For ZnCdTe2 (P-4m2), we look for the share of Zn replaced by Mg that gives a band gap of 0.94 eV within 0.03 eV, using PBEsol calculations in GPAW 26.7.0. Runs are possible only at 0, 25, 50, 75 and 100 %, and the search therefore stays within this set.

Starting at 50 %, we find 1.15 eV. We are above the target and do not yet know the direction, so we probe 100 %. The result is 1.45 eV. A straight line through the last two runs reaches the target at about 15 %. The nearest available setting is 25 %, and it gives 0.93 eV. This lies within the tolerance, and the search ends after three runs.